We search for the biaxial strain in the (001) plane that brings the band gap of HfCdAs2O8 (I-4m2) to 2.545 eV. The tolerance is 0.010 eV. All runs use PBEsol in VASP 6.6.1. The settings available for runs are -2.4, -1.6, -0.8 and 0 %, and no others.

The first run, at 0 %, gives 2.784 eV.

The first run sat at the edge of the available settings. Its value came out too high. All remaining candidates lie on one side, and -0.8 % is next. It yields 2.711 eV.

The last two runs, joined by a straight line, hit the target near -2.62 %. The closest available setting is -2.4 %, which gives 2.551 eV.

The tolerance is met, so the search ends. It took three runs in total.

The table below lists all runs in the order they were made.

| strain (%) | band gap (eV) |
|---|---|
| 0 | 2.784 |
| -0.8 | 2.711 |
| -2.4 | 2.551 |